### Solution: a crystal among crystals that contain titanium with a set volume per atom

Among 10 crystals that contain titanium, we look for one with a volume per atom within 0.50 Å³ of 22.91 Å³. Calculations with r2SCAN+rVV10 in the unnamed plane-wave code are run for one candidate at a time. Each candidate's mean atomic mass is already available, as the table shows.

| candidate | structure | mean atomic mass (u) |
|---|---|---|
| ZrTiSnSe6 | Cm | 81.3 |
| TiNi4Ge3 | Im-3m | 62.6 |
| TiTaO4 | I4_1md | 48.8 |
| La2TiPbO6 | R-3 | 62.9 |
| HfTiSi | P-62m | 84.8 |
| Ti2AlN | P6_3/mmc | 34.2 |
| KLaTi2O6 | I-42m | 37.0 |
| Hf2TiSe6 | P-3m1 | 97.6 |
| TiNbSi | P-62m | 56.3 |
| TiO2 | I4_1/amd | 26.6 |

For crystals that contain titanium, earlier results show that mean atomic mass and volume per atom mostly rise together: a higher mean atomic mass usually means a larger volume per atom. The choice follows from this.

The search starts with Ti2AlN, which gives 12.99 Å³. The result is below the target. We therefore turn to a crystal with a higher mean atomic mass, namely HfTiSi (84.8 u), and obtain 16.99 Å³. Too low. A higher mean atomic mass should help, so the next candidate is Hf2TiSe6, with a mean atomic mass of 97.6 u. It gives 24.21 Å³. To summarize the outcome: the wanted crystal should have a mean atomic mass between 84.8 u and 97.6 u, judging by the results and by the rule used throughout. None of the untried candidates lies there, so the search stops without a match. For reference, the closest value is 24.21 Å³, found for Hf2TiSe6.